### Picking out a crystal of wanted minimum direct gap from crystals of three elements

We search 11 crystals of three elements for one with a minimum direct gap of 1.608 eV, within 0.100 eV, computing candidates one by one with PBE in Quantum ESPRESSO. For each candidate, the formation energy from earlier calculations is as follows.

\begin{tabular}{lr}
\hline
candidate & formation energy (eV/atom) \\
\hline
YAlN2 (R-3m) & -1.247 \\
Cs3NiF5 (P4/mbm) & -2.369 \\
La2Si2O7 (Fd-3m) & -2.833 \\
RbLiH2 (P4/mmm) & 0.005 \\
Ca2SnS4 (Ama2) & -1.336 \\
Li4PH (I4\_1/a) & -0.540 \\
K3GaP2 (C2/c) & -0.394 \\
HfNF (Pmn2\_1) & -2.456 \\
LiNbO3 (C2/m) & -2.550 \\
Zn6HgTe7 (R3m) & -0.403 \\
CoAgO2 (P6\_3/mmc) & -0.775 \\
\hline
\end{tabular}

For crystals of three elements, earlier results mostly pair a higher formation energy with a smaller minimum direct gap. Candidates are picked with this in mind.

1. First up is HfNF: 2.784 eV.
2. With the result too high, we turn to Ca2SnS4, which has a higher formation energy (-1.336 eV/atom). Result: 2.494 eV.
3. The value lies above the target. Next is Li4PH, whose formation energy of -0.540 eV/atom is higher, and it gives 1.675 eV.

That matches the target of 1.608 eV, and the search among crystals stops here.